Pressure as a control on the mean nearest-neighbour distance of Al2In (I4/mmm)

For Al2In (I4/mmm), the goal is a mean nearest-neighbour distance of 2.834 Å within 0.006 Å, and the pressure that gives it is sought through PET-OMAD-S calculations in UPET 0.3.1. Only the settings 0, 4, 8 and 12 GPa were available for the runs.

The first run, at 0 GPa, gives 2.887 Å.

With the value too high, the choice of the next setting follows from the fact that pressure usually brings the atoms closer together. It is 8 GPa, with a result of 2.797 Å.

Drawing a straight line through the last two results puts the target at about 4.7 GPa. Of the available settings, 4 GPa is nearest, and it gives 2.837 Å.

Here the target of 2.834 Å is met within the tolerance, after three runs in total.